This section searches for the strain along a shortest lattice vector under uniaxial stress at which GeBi2Te4 (single layer) has a band gap of 0.278 eV, within 0.006 eV. The runs use PBE in VASP 6.6.1. At present, the runs are limited to -1, 0, +1 and +2 %.

The search opens with a run at 0 %, which gives 0.319 eV. This is too high, and one run does not show which way to go, so a second run follows at −1 %. It gives 0.347 eV. The last two runs, joined by a straight line, point to about +1.5 %. The nearest setting available is +1 %, and it gives 0.278 eV. With the target of 0.278 eV met within the tolerance, the search ends.